Calculations with PBE in the unnamed code were run to find the pressure that brings the minimum optical phonon frequency of CoSi2 (fluorite) to 344 cm⁻¹, within 2 cm⁻¹. Calculations can only be run at 0, 3, 6 and 12 GPa.

The search begins at 0 GPa, which gives 324 cm⁻¹. Because the opening run already used the outermost setting and came out too low, the search could move in one direction only. The next run used 3 GPa, with the result 335 cm⁻¹.

According to a straight line through the last two runs, about 5.5 GPa should meet the target. The run at 6 GPa, the closest setting, gives 345 cm⁻¹. The target of 344 cm⁻¹ is met within the tolerance, and no further runs are needed.